The task is to find the biaxial strain in the (11-20) plane that brings the density of ScAl5N6 (R3) to 3.312 g/cm³, within 0.006 g/cm³. Each run is an LDA calculation in VASP. Runs are available only at 0, +1, +2 and +3 %.

The first run, at +3 %, gives 3.274 g/cm³.

At this point the value is too low. A known fact helps here: stretching a crystal usually lowers its density. It points the search toward +1 %. The value for +1 % is 3.351 g/cm³.

A linear estimate from the last two runs points to about +2.0 %. The closest setting we can use is +2 %. The result there is 3.312 g/cm³.

The result is close enough to 3.312 g/cm³. The search is complete after three runs.